Which of 13 crystals that contain lead has a minimum direct gap of 4.172 eV, within 0.090 eV? We calculate the minimum direct gap for one candidate at a time, with SCAN in GPAW. All structures had first been relaxed with a separate method, r2SCAN. The mean atomic mass of every candidate is already known:

| candidate | mean atomic mass (u) |
|---|---|
| BaZr2PbO6 (Amm2) | 62 |
| ScTaPb2O6 (Fm-3m) | 74 |
| TlPbI3 (cubic perovskite) | 158 |
| TiSnPb2O6 (R3m) | 68 |
| HgPb3S4 (P3m1) | 119 |
| KPb2Br5 (I4/mcm) | 107 |
| ZnPbS2 (P-4m2) | 84 |
| CsPbI3 (cubic perovskite) | 144 |
| SnPbO3 (cubic perovskite) | 75 |
| PbZrO3 (cubic perovskite) | 69 |
| ZnPb3SeS3 (Pm) | 108 |
| CdPbSeS (P3m1) | 108 |
| ZrSnPb2O6 (Amm2) | 72 |

Earlier results for crystals that contain lead show that those with a higher mean atomic mass mostly have a smaller minimum direct gap. We use this to guide the choice.

The first candidate is SnPbO3, with a minimum direct gap of 3.291 eV. This lies below the target. A crystal with a lower mean atomic mass comes next, namely BaZr2PbO6 (62 u), and the result is 4.226 eV. That matches 4.172 eV closely enough, and we have found our crystal.